The task is to find the strain along [001] under uniaxial stress that brings the transverse strain of BaZrO3 (cubic perovskite) to −0.20 %, within 0.04 %. Calculations with rigid-ion Morse in LAMMPS answer it. We restrict the search to -2.4, -1.2, +1.2 and +2.4 %, since the setup allows runs at these settings only.

Our first run uses −1.2 % and returns 0.22 %.

The last run leaves the value too high. It is known that a crystal that is stretched in one direction usually shrinks across it. Accordingly, the next run takes +1.2 %, giving −0.21 %.

The result matches −0.20 % within the tolerance, and the search stops after two runs.

An interpolation between the runs puts the exact value of −0.20 % at about +1.14 %.